We look for the crystal among 8 crystals of space group P4/nmm whose maximum zone-centre phonon frequency without LO shift is 147.41 cm⁻¹, within 8.00 cm⁻¹, and calculate the maximum zone-centre phonon frequency without LO shift of one candidate at a time with PET-OMat-S in UPET. Earlier calculations supply the volume per atom for all candidates, and the table below lists them.

\begin{tabular}{lr}
\hline
candidate & volume per atom (Å³) \\
\hline
KCuTe & 27.586 \\
NaCuSe & 19.154 \\
NaAuSe & 22.043 \\
LiMgSb & 21.599 \\
NiPtAs & 14.475 \\
NaAgSe & 22.377 \\
HfCoNiSi2 & 13.451 \\
NaPbSb & 34.633 \\
\hline
\end{tabular}

Earlier results for crystals of space group P4/nmm show that those with a larger volume per atom mostly have a lower maximum zone-centre phonon frequency without LO shift, and this guides the choice of the next candidate.

1. A calculation for NiPtAs, the first candidate, yields 246.24 cm⁻¹.
2. To bring the result down, the next candidate is NaCuSe, whose volume per atom of 19.154 Å³ is larger. It gives 176.49 cm⁻¹.
3. From the last two results, a linear estimate places the target at a volume per atom of about 21.105 Å³. We choose LiMgSb, whose volume per atom of 21.599 Å³ is nearest, and obtain 350.25 cm⁻¹.
4. The calculation for LiMgSb departs from the target instead of approaching it. Other factors besides the volume per atom clearly play a part, and the search proceeds. To bring the result down, the next candidate is NaPbSb, whose volume per atom of 34.633 Å³ is larger. It gives 141.73 cm⁻¹.

This matches the target of 147.41 cm⁻¹, and the search stops after four runs.